Searching over the strain along [001] under uniaxial stress for a wanted mean nearest-neighbour distance in NiAs2 (C2/c)

The question is at what strain along [001] under uniaxial stress the mean nearest-neighbour distance of NiAs2 (C2/c) equals 2.2948 Å, give or take 0.0009 Å. Each run is a PET-OMAD-S calculation in UPET. Calculations can be done at 0, +1, +2 and +3 % and at no other setting.

Run one is at +2 % and yields 2.3078 Å. So far the result is too high. We know that stretching a crystal usually moves its atoms apart. That points to +1 %, which gives 2.3033 Å. The last two runs, joined by a straight line, point to about -0.9 %. So the next run is at 0 %, the nearest setting available, and it gives 2.2950 Å. That matches 2.2948 Å within the tolerance, so no more runs are needed.

Every calculation mentioned above appears below, in running order.

\begin{tabular}{lr}
\hline
strain (\%) & mean nearest-neighbour distance (Å) \\
\hline
2 & 2.3078 \\
1 & 2.3033 \\
0 & 2.2950 \\
\hline
\end{tabular}